### Which of the films with (11-20) faces has the wanted net spin moment per atom

Which of 10 films with (11-20) faces has a net spin moment per atom of 1.43 μB, within 0.04 μB? To find out, I calculated the net spin moment per atom for one candidate at a time. I used PBEsol in the unnamed code.

For each candidate, the mean nearest-neighbour distance is already known from earlier work. The table shows these values.

```
candidate        crystal structure                    film  mean nearest-neighbour distance (Å)
TiCrCN(11-20)                  R3m                   5.9 Å                                 1.88
VTl2CS(11-20)                P-6m2                   3.5 Å                                 2.28
LaCeAsN(11-20)                   –  8 Å, La at the surface                                 2.46
Co2Ni2Pt(11-20)                R3m                   3.9 Å                                 2.35
Fe2Si(11-20)                 P-3m1                   5.8 Å                                 2.35
Co2NiPd(11-20)                R-3m                   5.1 Å                                 2.37
CoNiCu(11-20)                 P3m1                   4.9 Å                                 2.36
Co3Ni2Ru(11-20)               P3m1                   6.3 Å                                 2.38
MnCoSn(11-20)             P6_3/mmc                   4.3 Å                                 2.51
CaFeSO(11-20)               P6_3mc                   3.7 Å                                 1.99
```

Among films with (11-20) faces, a larger mean nearest-neighbour distance mostly goes with a larger net spin moment per atom. This is known from earlier results. It helps us choose the next candidate.

The first crystal to be calculated is TiCrCN(11-20). It gives 0.00 μB.

The result falls short of the target. The next crystal needs a larger mean nearest-neighbour distance. LaCeAsN(11-20) fits this with 2.46 Å. Its result is 0.18 μB.

Since the value is too low, the search moves to a larger mean nearest-neighbour distance. The next candidate is MnCoSn(11-20), with 2.51 Å. It gives 1.45 μB.

The result lies within the tolerance. This crystal is the answer, found after three runs.